This search covers 11 crystals that contain silicon. The goal is a maximum zone-centre phonon frequency without LO shift of 839 cm⁻¹ within 40 cm⁻¹, and we calculate candidates one at a time using SevenNet-l3i5 in SevenNet 0.13.0.

Below is the mean nearest-neighbour distance of each candidate, as found in earlier calculations.

```
candidate	structure	mean nearest-neighbour distance (Å)
NiPd3Ru2Si3	Pm	2.4081
Zn3SiO5	R3m	1.8258
RuSi2	fluorite	2.4630
Si2GeSnO8	P2/m	1.8320
Si3N4	P31c	1.7395
MgSiN2	I-42d	1.8496
Si3CO8	Fmm2	1.5114
FeNi2Si	Heusler	2.4615
Si3SnO8	C2	1.6564
Zr5AlSiC3	R3m	2.4326
Co2NiMoSi8	R3m	2.3233
```

In earlier results for crystals that contain silicon, the ones whose mean nearest-neighbour distance is larger mostly have a maximum zone-centre phonon frequency without LO shift that is lower, so the mean nearest-neighbour distance is a useful guide here.

1. The first candidate is Co2NiMoSi8, and its maximum zone-centre phonon frequency without LO shift comes out as 440 cm⁻¹.
2. Too low a value calls for a smaller mean nearest-neighbour distance. The candidate MgSiN2, with 1.8496 Å, is calculated next and gives 840 cm⁻¹.

This is the crystal we were looking for, so the search stops here.